We determine the share of Se replaced by S at which the volume per atom of NbPSe (Immm) reaches 15.8 Å³ to within 0.1 Å³, using PBEsol calculations performed with GPAW. Calculations could be carried out only at 0, 25, 50, 75 and 100 %.

A first calculation is made at 0 %, giving 17.0 Å³. A result that is too high at the outermost setting leaves only one direction open. The subsequent run therefore used 50 %, for which the value was 16.4 Å³.

A straight line through the last two runs reaches the target at approximately 100 %. The nearest available setting, 100 %, gives 15.8 Å³. The result agrees with the target of 15.8 Å³ within the tolerance, which concludes the search.